**Determination of the biaxial strain in the (001) plane that yields a target volume per atom in SrLi2Nb2O7 (Cmcm)**

Calculations with PET-OMat-S in UPET are used to find the biaxial strain in the (001) plane at which the volume per atom of SrLi2Nb2O7 (Cmcm) is 11.996 Å³, within 0.020 Å³. Calculations can be carried out only at -1.5, -0.75, 0, +0.75 and +1.5 %.

The first run, at 0 %, gives 12.244 Å³. The current value is too high. It is known that stretching a crystal usually gives it more volume. The search therefore moves to −1.5 %, which yields 12.008 Å³. The result is within the tolerance, so the search is complete after two runs.